The task is to find, among 11 crystals that contain caesium, a crystal whose mean nearest-neighbour distance is 2.67 Å, allowing a deviation of 0.05 Å. We calculate the candidates one after another with CHGNet 0.3.0 in the chgnet package.

For every candidate the mean atomic mass is already known, as listed in the following table.

| candidate | structure | mean atomic mass (u) |
|---|---|---|
| CsGaRe2O6 | P4/mmm | 67.1 |
| CsK3Cl4 | Pm-3m | 49.0 |
| CsPbF3 | cubic perovskite | 79.4 |
| CsGeBr3 | cubic perovskite | 89.1 |
| CsYWMoO8 | P3m1 | 52.5 |
| Cs2NiAuF6 | Fm-3m | 63.5 |
| CsPbI3 | cubic perovskite | 144.2 |
| Cs2CdSeSO6 | R3m | 53.2 |
| CsPbCl3 | cubic perovskite | 89.3 |
| CsPbBr3 | cubic perovskite | 116.0 |
| Cs2PtI6 | Fm-3m | 135.8 |

Among crystals that contain caesium, a higher mean atomic mass has mostly gone together with a larger mean nearest-neighbour distance in earlier results. This helps us decide which candidate to try next.

A first calculation is made for CsGeBr3. The result is 3.03 Å.

The result exceeds the target. Following the rule of thumb, we move to a lower mean atomic mass and calculate CsGaRe2O6, whose mean atomic mass is 67.1 u. The result is 2.00 Å.

Assuming a straight line through the two most recent points, the target should correspond to a mean atomic mass of about 81.4 u. We therefore calculate CsPbF3, whose mean atomic mass of 79.4 u is closest, and obtain 2.66 Å.

This crystal therefore meets the target of 2.67 Å, and the search is complete. It took three runs.